## A crystal of the required band gap among crystals of three elements

Out of 12 crystals of three elements, the aim was to find one with a band gap of 2.21 eV, allowing 0.09 eV. Candidates were calculated one after another with PBEsol+D3 in SIESTA. Before any runs were made, the mean atomic mass of every candidate was available, and the table listed it.

| candidate | mean atomic mass (u) |
|---|---|
| AlCuSe2 (I-42d) | 62.1 |
| Si3Ge3N8 (Pm) | 29.6 |
| CaMg2Bi2 (P-3m1) | 101.3 |
| GaInSb2 (R3m) | 107.0 |
| Mg6SiGe2 (Immm) | 35.5 |
| Ga2AsP (P-4m2) | 61.3 |
| InSbSe3 (R3m) | 94.7 |
| CdHg2Te3 (Cm) | 149.4 |
| KNaSe (half-Heusler) | 47.0 |
| HgAl2Se4 (I-4) | 81.5 |
| Mg2TeSe (Pmn2_1) | 63.8 |
| BSbO4 (P6_422) | 32.8 |

Earlier data on crystals of three elements showed a higher mean atomic mass mostly paired with a smaller band gap. The next candidate was chosen with this in mind.

Starting with CdHg2Te3, we found a band gap of 0.00 eV.

The last value fell short of the target, so Mg2TeSe, with its lower mean atomic mass of 63.8 u, was calculated next, giving 2.08 eV.

Treating the last two results as lying on a straight line suggested a mean atomic mass of about 58.5 u, so Ga2AsP, with 61.3 u, was calculated next, yielding 1.20 eV.

The result for Ga2AsP moved away from the target, against the rule of thumb, so mean atomic mass was not all that counted. The search went on. Since the value was below the target, the search moved to a lower mean atomic mass with Si3Ge3N8, at 29.6 u, which gave 3.24 eV.

A straight line through the last two results put the target at a mean atomic mass of about 45.6 u. Of the remaining candidates, KNaSe came nearest, at 47.0 u, and gave 2.18 eV.

The value was close enough to 2.21 eV, and the search stopped with this crystal.